Finding the pressure that gives Hf2TiO6 (I4/mmm) a chosen lattice parameter a

The aim is to find the pressure that gives Hf2TiO6 (I4/mmm) a lattice parameter a of 3.466 Å, to within 0.002 Å. Runs with PET-OMAD-S in UPET settle the question. Runs are available only at the following settings: 0, 4, 8 and 12 GPa.

A first run at 0 GPa yields 3.502 Å. The value so far is too high. Since pressure usually shortens the lattice parameters, the next setting to try is 4 GPa, and it gives 3.484 Å. The last two runs, joined by a straight line, give an estimate of about 8.0 GPa. The next run therefore goes to 8 GPa, the nearest available setting, giving 3.467 Å. The result lies within the tolerance, and the search is finished.

Each run described above appears in the table below, in the order in which it was carried out.

```
pressure (GPa)  a (Å)
0               3.502
4               3.484
8               3.467
```